Here 12 crystals that contain tin are screened for a formation energy of −2.4067 eV/atom, within 0.1000 eV/atom. The formation energy of each candidate is computed separately with SevenNet-l3i5 in SevenNet.

The candidates are listed below together with their mean nearest-neighbour distance. Each value is taken from earlier calculations.

```
candidate,structure,mean nearest-neighbour distance (Å)
AuHgSn8,C222,2.9211
NiCu5Sn2,Pmm2,2.6184
Si3Ge5Sn2,R3m,2.4824
BaSn,Cmcm,3.3432
LaNbSn2O6,Fm-3m,2.2502
ZrSnO4,I4_1/a,2.0312
CaHf2SnO6,P4/mmm,2.2209
Ag4Au4Sn,Imm2,2.9230
ZnAg2SnS4,Ama2,2.4237
AuSn,NiAs type,2.9043
SnPb5Se2S4,C2/m,2.9989
Mg2SnO3,Immm,2.1353
```

Within crystals that contain tin, earlier results show a trend. Those whose mean nearest-neighbour distance is larger mostly have a formation energy that is higher. This trend guides which candidate is taken next. AuHgSn8 is calculated first. The result is −0.0051 eV/atom. Since the result is too high, ZrSnO4 is chosen next for its smaller mean nearest-neighbour distance of 2.0312 Å. It yields −2.4125 eV/atom. This crystal is therefore the one that was sought.